This section searches 9 crystals that contain sodium for a band gap of 1.729 eV, with a tolerance of 0.100 eV. The band gap of each candidate is computed in turn with VASP at the PBE+D4 level. The following table gives the known mean atomic mass of every candidate.

```
candidate	mean atomic mass (u)
NaH (rock salt)	12.0
Na2S (Pnma)	26.0
Na6Te2ClO8F (Fm-3m)	32.0
Na2S (antifluorite)	26.0
Na6S2ClO8F (Fm-3m)	21.4
NaInO2 (R-3m)	42.5
NaSr3BiO6 (R-3c)	53.7
NaHF2 (R-3m)	15.5
NaAuO (Cmme)	78.7
```

For crystals that contain sodium, earlier results indicate that the band gap is mostly smaller when the mean atomic mass is higher. This rule guided the next choice.

For the first candidate, Na2S (Pnma), the result is 2.241 eV. Too high a value calls for a higher mean atomic mass. The next candidate, Na6Te2ClO8F with 32.0 u, gives 2.822 eV. Contrary to the rule of thumb, Na6Te2ClO8F gives a value further from the target, so mean atomic mass is not the only factor. Since the value is too high, the next candidate should have a higher mean atomic mass. NaInO2 (42.5 u) is chosen and gives 1.999 eV. From the last two results, a linear estimate gives roughly 45.9 u for the mean atomic mass. The candidate left that comes nearest is NaSr3BiO6 (53.7 u). It gives 1.788 eV. The search ends here, as this crystal fits the target. In total, four runs were made.